Finding the biaxial strain in the (001) plane that gives PbZrO3 (Amm2) the wanted volume per atom

Target: a volume per atom of 15.251 Å³ for PbZrO3 (Amm2), within 0.030 Å³, to be reached by adjusting the biaxial strain in the (001) plane. Runs use LAK in VASP 6.6.1. We can run at -1.6, -0.8, 0, +0.8 and +1.6 %, nothing in between.

First run at 0 % gives 15.130 Å³. Current result too low, and stretching a crystal usually gives it more volume, so the search moves to +1.6 %. Result: 15.399 Å³.

By a straight line through the last two points, the target lies at about +0.72 %. The run at +0.8 %, the closest setting available, gives 15.264 Å³. This is within the tolerance, so the search ends.

Full run list, in order:

| strain (%) | volume per atom (Å³) |
|---|---|
| 0 | 15.130 |
| 1.6 | 15.399 |
| 0.8 | 15.264 |